Screening crystals of space group P3m1 for a target band gap

To find a band gap of 0.87 eV within 0.10 eV among 13 crystals of space group P3m1, we calculated the candidates one at a time with HSE06@PBE in GPAW. The structures used here come from an earlier relaxation with r2SCAN. Here is the mean atomic mass of every candidate, known beforehand:

| candidate | mean atomic mass (u) |
|---|---|
| Mg2ZnO3 | 27.00 |
| Mg2Zn2SeS3 | 44.32 |
| Cd5HgSe3S3 | 91.31 |
| ZnS | 48.72 |
| ZnPbS2 | 84.17 |
| AlGaBN3 | 24.92 |
| Cd3Te2Se | 111.90 |
| MgCd2Te2Se | 97.22 |
| Al3AsP2 | 36.30 |
| Si3SnO8 | 27.58 |
| Zn2BeS3 | 39.33 |
| AlIn2N3 | 49.77 |
| HfSi3C4 | 38.85 |

The choice is guided by earlier results for crystals of space group P3m1, where the band gap is mostly smaller when the mean atomic mass is higher.

We start with Mg2ZnO3, which gives 3.84 eV.

That is too high, so next comes a crystal with a higher mean atomic mass: MgCd2Te2Se, at 97.22 u. It gives 1.56 eV.

Too high. We move to a higher mean atomic mass and try Cd3Te2Se (111.90 u), which gives 0.92 eV.

That matches the target of 0.87 eV, so the search ends here.